## Finding the biaxial strain in the (0001) plane that gives ZrSnSeS3 (P3m1) a chosen mean nearest-neighbour distance

At which biaxial strain in the (0001) plane does the mean nearest-neighbour distance of ZrSnSeS3 (P3m1) reach 2.616 Å? We allow a tolerance of 0.001 Å and find the answer with rev-vdW-DF2 calculations in VASP. Only the following settings are open to us for calculations: -0.75, 0, +0.75 and +1.5 %. Any answer must come from one of these.

The first run, at 0 %, gives 2.602 Å.

Let us use what we know from physics. The current value is too low, and stretching a crystal usually moves its atoms apart. That points us toward +0.75 %, and the calculation gives 2.609 Å.

If we draw a straight line through the last two results, it meets the target at roughly +1.50 %. We take the closest available setting, +1.5 %, and get 2.616 Å.

This is within the tolerance, so we stop. In total the search needed three runs.